# Ti3SnPb2O9 (P4/mmm): setting the mean nearest-neighbour distance with the pressure

At what pressure does the mean nearest-neighbour distance of Ti3SnPb2O9 (P4/mmm) come to 2.120 Å, within 0.003 Å? Calculations with MACE-MPA-0 in MACE 0.3.16 answer this. The available settings are limited to 0, 2, 4 and 8 GPa.

Our first try is at 0 GPa, which gives 2.143 Å.

Our current value is too high, and pressure usually brings the atoms closer together. The search therefore moves to 4 GPa, which gives 2.128 Å.

Drawing a straight line through the last two results, we expect the target near 6.1 GPa. We take the closest available setting, 8 GPa, and get 2.115 Å.

The search ends without a match. The target of 2.120 Å falls between the results of the neighbouring settings 4 GPa and 8 GPa, yet both miss it by more than the tolerance. Of the two, 8 GPa comes closest with 2.115 Å. Drawing a straight line between them puts the target at about 6.5 GPa.